The aim is to find the strain along [0001] under uniaxial stress at which TlMo3Te3 (P6_3/m) has a mean nearest-neighbour distance of 2.8440 Å (tolerance 0.0007 Å). Calculations were run with PBEsol in VASP 6.6.1. The available settings are limited to -2.4, -1.6, -0.8 and 0 %.

At -0.8 %, the starting point, the result is 2.8395 Å. Being too low, the first result leaves the direction open. A second run at -2.4 % returns 2.8486 Å. From a linear estimate the target should lie at roughly -1.59 %. The run is made at -1.6 %, the closest available setting, and returns 2.8444 Å. This meets the target within the tolerance, and the search finished after three runs.